Question: what biaxial strain in the (0001) plane gives Mg2Ga3InO8 (R-3m) a density of 5.34 g/cm³, within 0.01 g/cm³? The runs below use MACE-MPA-0 as implemented in MACE 0.3.16. Available settings: -1.6, -0.8, 0, +0.8 and +1.6 %. Calculations at other settings are not possible.

At -0.8 %, the result is 5.28 g/cm³. So far the result is too low. Because stretching a crystal usually lowers its density, the next run used -1.6 %. It gives 5.34 g/cm³. This result lies within the tolerance of the target, and I stop after two runs.